Our task is to locate the thickness of a film with (10-10) faces that brings the ionisation energy of CdTe (wurtzite) to 5.39 eV, within 0.01 eV, by means of PBEsol+D3(BJ) calculations in VASP. The geometries were not optimized anew: they had been relaxed beforehand with PBE. The admissible settings for a run are 4, 8.1, 12.1 and 16.2 Å. No other values can be treated.

At 12.1 Å, the initial run gives 5.36 eV. The value falls short of the target, but one run does not tell us which way to proceed. We therefore try 8.1 Å, which gives 5.39 eV. This value is close enough to 5.39 eV, and the search is complete after two runs.